We search 12 crystals of space group P3m1 for one whose bulk modulus equals 181 GPa within 5 GPa. Each candidate in turn gets a calculation with PW91 in SIESTA 5.4.2. Earlier calculations provide the following values of the volume per atom for the candidates.

| candidate | volume per atom (Å³) |
|---|---|
| Si2PbC3 | 13.245 |
| MgSnN2 | 14.840 |
| InBSbAs | 24.171 |
| MgGeN2 | 12.596 |
| HgCdSe2 | 29.555 |
| Hg2SeS | 27.905 |
| GaAlN2 | 11.288 |
| CsRbZrF6 | 18.703 |
| CdHgTeS | 31.403 |
| Si2SnC3 | 12.592 |
| AlGaBiSb | 32.015 |
| CdHgS2 | 25.932 |

Earlier results for crystals of space group P3m1 guide the search. In these crystals, the bulk modulus is mostly lower when the volume per atom is larger. The search starts with Hg2SeS, whose bulk modulus comes out as 62 GPa. A smaller volume per atom should raise the value, so we try Si2SnC3 (12.592 Å³) and find 168 GPa. The value falls short, so the search moves to a smaller volume per atom. GaAlN2, at 11.288 Å³, returns 178 GPa. The crystal thus fulfils the condition, and the search ends after three runs.